# Finding a crystal with a given band gap among crystals that contain tin

This record follows a search through 13 crystals that contain tin for a band gap of 2.43 eV, within 0.10 eV. Each candidate is calculated in turn with PBE, using CP2K. The following table lists the known mean atomic mass of each candidate.

```
candidate	mean atomic mass (u)
SiSn (Pmm2)	73.4
Si2Ge3Sn (P3m1)	65.5
Ti2SnPb3O9 (Pmm2)	65.3
SnSiO4 (Ima2)	35.1
GeSnSb4S8 (P1)	66.8
CaSn (Cmcm)	79.4
SiGeSn2 (R3m)	84.5
Zn2AuSn2 (Ccc2)	113.0
SnF2 (rutile)	52.2
Cd2SnTe2Se (Imm2)	113.0
MgSnC2N4 (C2/m)	27.9
Sn4SeS3 (C2/m)	81.2
Ge2Sn2TeSe3 (Cm)	93.4
```

Earlier results for crystals that contain tin show that those with a higher mean atomic mass mostly have a smaller band gap. This guides the choice of the next candidate.

First we calculate Zn2AuSn2, which gives 0.00 eV. Too low. Moving to a lower mean atomic mass, the search takes SnF2, at 52.2 u, which returns 2.75 eV. The last two results, joined by a straight line, suggest a mean atomic mass of about 59.3 u. Among those left, Ti2SnPb3O9 (65.3 u) is closest. The result is 1.83 eV. No candidate was found. Going by the results collected and the rule used to choose candidates, a crystal that meets the target would have a mean atomic mass between 52.2 u and 65.3 u. None of the candidates still untried falls there. The best result, 2.75 eV, belongs to SnF2.